# Finding the biaxial strain in the (0001) plane that gives ScZnInO4 (R3m) its desired volume per atom

At which biaxial strain in the (0001) plane does the volume per atom of ScZnInO4 (R3m) reach 12.453 Å³, within 0.030 Å³? Calculations with PBEsol in VASP are used to answer this question. Within this study, a crystal can be computed at -2, -1, 0, +1 and +2 % only.

A first calculation at 0 % yields 12.602 Å³. It is well established that stretching a crystal usually gives it more volume. As the current result was too high, the setting -1 % was the sensible next choice, and it returned 12.453 Å³. This meets the target within the tolerance, and two runs were needed in all.